A search over the pressure for a target change in volume per atom of TiRuBi2O6 (R-3m)

At which pressure does TiRuBi2O6 (R-3m) attain a change in volume per atom of -3.1 % within 0.1 %? I address this question with PBEsol in GPAW. The settings available to me were 1.5, 3, 4.5 and 6 GPa, and I have no results in between.

A first calculation at 6 GPa results in -3.9 %.

My first result, obtained at one limit of the settings, was below the target. With only one direction left to explore, I ran 4.5 GPa next and obtained -3.1 %.

The result agrees with -3.1 % within the tolerance, which concluded the search. In total I made two runs.